Using EAM in LAMMPS, the surface energy of 12 films with (11-20) faces is calculated one candidate at a time until one lies within 0.03 J/m² of 1.28 J/m².

Earlier calculations give the mean nearest-neighbour distance for every candidate, as shown in the following table.

```
candidate       crystal structure   film  mean nearest-neighbour distance (Å)
Ni2Pd(11-20)                P-3m1  6.5 Å                                 2.49
TiAlCu(11-20)                P3m1  5.6 Å                                 2.63
TaAl(11-20)               WC type  7.3 Å                                 2.74
TiAl(11-20)               WC type  7.1 Å                                 2.76
W6Mo(11-20)                   R-3  6.0 Å                                 2.68
ZrTi2(11-20)                P-6m2  4.7 Å                                 2.88
Cu2Ag(11-20)                P-3m1  6.7 Å                                 2.54
CoNiPd(11-20)                P3m1  5.3 Å                                 2.49
Cu3AgPt(11-20)                R3m  6.8 Å                                 2.54
CoCu2Ag(11-20)               P3m1  6.5 Å                                 2.52
Cu3Au(11-20)                 R-3m  5.4 Å                                 2.50
Co2NiPd(11-20)               R-3m  3.8 Å                                 2.46
```

Earlier results for films with (11-20) faces show that those with a larger mean nearest-neighbour distance mostly have a lower surface energy. This trend guides the choice of candidates.

The search begins with Ni2Pd(11-20). Its surface energy is 1.78 J/m².

The result exceeds the target. The next candidate therefore has a larger mean nearest-neighbour distance: W6Mo(11-20) (2.68 Å), which gives 3.00 J/m².

The result for W6Mo(11-20) moved away from the target, against the rule of thumb, so the mean nearest-neighbour distance is not all that counts. The search continues. Being above the target, this calls for a larger mean nearest-neighbour distance. ZrTi2(11-20), at 2.88 Å, gives 1.29 J/m².

This crystal satisfies the tolerance and is the one looked for, and the search concludes after three runs.